The aim is the biaxial strain in the (010) plane at which Si2GeN4 (Cc) has an in-plane stress of 2.7 GPa, to within 0.5 GPa. Calculations use PBE in VASP. The choice is limited to -1, -0.5, +0.5 and +1 %, since calculations are possible at these settings and at no others.

The first run, at -1 %, gives -5.1 GPa. It is known that more stretching needs more tensile stress. Because the current value is too low, the next run used +0.5 % and obtained 2.4 GPa. This is within the tolerance. The search is complete after two runs.